For 10 crystals of space group C2/c, the question is which one has a Debye temperature of 433.3 K within 10.0 K. Runs use SevenNet-0 with SevenNet 0.13.0, one crystal at a time.

Known volume per atom of the candidates, from earlier calculations:

```
candidate  volume per atom (Å³)
YNbO4                      12.8
ZnCdSi2O6                  11.8
ScInSi2O7                  12.1
BaCuAgO2                   18.4
KMnS2                      25.0
CeSnO4                     13.4
Co4B3                       8.3
Pd4B3                      11.5
CuSi2SnO6                  13.2
TiVO4                      10.6
```

Earlier results for crystals of space group C2/c show that those with a larger volume per atom mostly have a lower Debye temperature. This trend guides the choice of candidates, and it applies only to crystals of space group C2/c.

First candidate: CeSnO4, giving 422.2 K.

Below target, so a smaller volume per atom is needed. CuSi2SnO6, at 13.2 Å³, gives 411.6 K.

CuSi2SnO6 goes against the expected trend and lands further from the target. The volume per atom alone does not decide, and the search goes on. The next candidate, YNbO4, has a smaller volume per atom of 12.8 Å³ and gives 441.1 K.

With this result the crystal meets the target of 433.3 K, after three runs in all.